# Searching films that contain calcium for a specified work function

This search looks for a crystal with a work function of 3.094 eV, within 0.060 eV, among 13 films that contain calcium. Each candidate is calculated separately with r2SCAN as implemented in the unnamed code. For each candidate, the mean nearest-neighbour distance from earlier calculations is given in the following table.

```json
[
  {"candidate": "Ca2InN(001)", "crystal structure": "Cmcm", "film": "7.5 Å", "mean nearest-neighbour distance (Å)": 2.495},
  {"candidate": "CaAlGa(10-10)", "crystal structure": "–", "film": "8 Å, Al at the surface", "mean nearest-neighbour distance (Å)": 2.825},
  {"candidate": "CaLi2(10-10)", "crystal structure": "P6_3/mmc", "film": "5.3 Å", "mean nearest-neighbour distance (Å)": 3.172},
  {"candidate": "BaCa5(010)", "crystal structure": "C2/m", "film": "12.0 Å", "mean nearest-neighbour distance (Å)": 3.959},
  {"candidate": "Ca5Co6Ni4Si10(100)", "crystal structure": "–", "film": "10 Å, Ni at the surface", "mean nearest-neighbour distance (Å)": 2.373},
  {"candidate": "CaCu2O3(100)", "crystal structure": "Pmmn", "film": "6.1 Å", "mean nearest-neighbour distance (Å)": 1.913},
  {"candidate": "Ba5CaAl4Si4(010)", "crystal structure": "–", "film": "10 Å, Ca at the surface", "mean nearest-neighbour distance (Å)": 2.865},
  {"candidate": "Ca4P2O(100)", "crystal structure": "I4/mmm", "film": "6.8 Å", "mean nearest-neighbour distance (Å)": 2.508},
  {"candidate": "Ca2Mg3Cu20P10(001)", "crystal structure": "–", "film": "9 Å, Ca at the surface", "mean nearest-neighbour distance (Å)": 2.316},
  {"candidate": "CaGaPt(010)", "crystal structure": "Pnma", "film": "8.8 Å", "mean nearest-neighbour distance (Å)": 2.657},
  {"candidate": "Ca2CuO3(100)", "crystal structure": "Immm", "film": "4.8 Å", "mean nearest-neighbour distance (Å)": 1.986},
  {"candidate": "Sr8Ca4As6O3(100)", "crystal structure": "–", "film": "7 Å, Ca at the surface", "mean nearest-neighbour distance (Å)": 2.720},
  {"candidate": "Ca3Ag3SbAs2(10-10)", "crystal structure": "P-62m", "film": "12.5 Å", "mean nearest-neighbour distance (Å)": 2.794}
]
```

Earlier results show that for films that contain calcium the work function is mostly smaller when the mean nearest-neighbour distance is larger. The choice of candidates follows this trend. For the first candidate, BaCa5(010), the work function comes out as 2.875 eV. This is below the target, so a crystal with a smaller mean nearest-neighbour distance is taken next: CaLi2(10-10), with a mean nearest-neighbour distance of 3.172 Å. It gives 2.793 eV. The result for CaLi2(10-10) moved away from the target, contrary to the rule of thumb, so the mean nearest-neighbour distance alone does not determine the outcome. The search continues. Since the value falls short of the target, the search moves to a smaller mean nearest-neighbour distance and takes Ba5CaAl4Si4(010) (2.865 Å). Its result is 2.827 eV. With the value too low, the next choice is CaGaPt(010), whose mean nearest-neighbour distance of 2.657 Å is smaller. The calculation gives 3.564 eV. Joining the two latest results by a straight line gives a mean nearest-neighbour distance of roughly 2.790 Å for the target. Among those left, Ca3Ag3SbAs2(10-10), with 2.794 Å, lies nearest. Its result is 2.232 eV. From the last two results, a linear estimate locates the target at a mean nearest-neighbour distance of about 2.705 Å. Sr8Ca4As6O3(100), at 2.720 Å, is the closest candidate left and gives 3.073 eV. This lies within the tolerance, which identifies this crystal as the one sought.